For ZnO (P4_2/mnm), the question is which thickness of a film with (110) faces yields a band gap of 1.347 eV, within 0.030 eV. The answer is sought through r2SCAN calculations performed with the unnamed code. Results can be obtained at 5.9, 9.8, 13.7 and 17.6 Å. Intermediate or additional settings are not available.

The search begins at 13.7 Å, which gives 1.420 eV. This is too high. As a single run does not show which direction to take, a second run is made at 5.9 Å. It gives 1.929 eV.

Reversing direction after the last step, the next calculation is made at 17.6 Å, giving 1.326 eV. This meets the target within the tolerance. The search concludes after three runs.